At which pressure does the change in volume per atom of Cs2SnCl6 (Fm-3m) come to -12.1 %, give or take 1.0 %? We answer this with PBEsol runs in Quantum ESPRESSO. The available settings are limited to 1.5, 3, 4.5 and 6 GPa, and the answer must be sought among these.

Starting point 6 GPa, result -21.2 %. First run was at the edge of the available settings, and the value fell short. That leaves only settings on one side to try. Running 4.5 GPa next: -18.3 %.

Going by a linear estimate, about 1.3 GPa. The nearest setting is 1.5 GPa, giving -9.3 %. The linear estimate says about 2.4 GPa. We ran the nearest available setting, 3 GPa, and got -14.6 %. So the available settings skip over the target: 1.5 GPa and 3 GPa are adjacent, their results straddle -12.1 %, and both are outside the tolerance. Closest is 3 GPa at -14.6 %. Linear interpolation between them suggests about 2.3 GPa.